Among 12 crystals that contain zirconium, the aim is to find one with a mean nearest-neighbour distance of 2.20 Å, within 0.03 Å, by calculating the mean nearest-neighbour distance with MACE-MPA-0 in MACE 0.3.16 for one candidate after another. The table below lists the mean atomic mass, already known, for each candidate.

| candidate | mean atomic mass (u) |
|---|---|
| Zr3HfCr2N6 (P-62m) | 53 |
| Zr3V (Fm-3m) | 81 |
| ZrV4N5 (R-3m) | 37 |
| ZrSi (CsCl type) | 60 |
| Zr6Al2Co (P-62m) | 73 |
| ZrWSi4 (P2) | 65 |
| ZrNbPb2O6 (Pmm2) | 69 |
| CaSc2ZrO6 (P2_1/c) | 32 |
| Ba3ZrHf2O9 (P4/mmm) | 67 |
| ZrHf2Sn3N8 (P1) | 65 |
| ZrGeO4 (P2_1/c) | 38 |
| Zr2Hf3TiN6 (Cm) | 71 |

The choice is guided by earlier results for crystals that contain zirconium: in these, a higher mean atomic mass mostly comes with a larger mean nearest-neighbour distance.

1. To begin with, Ba3ZrHf2O9 is calculated and yields 2.28 Å.
2. Too high a result calls for a lower mean atomic mass, and ZrWSi4, with 65 u, gives 2.57 Å.
3. Here the rule of thumb fails: ZrWSi4 moved the result away from the target, and the mean atomic mass is clearly not all that counts. The search proceeds. Next, because the value is too high, comes Zr3HfCr2N6, whose mean atomic mass of 53 u is lower. Its result is 2.19 Å.

The crystal thus meets the target within the tolerance, and the search ended.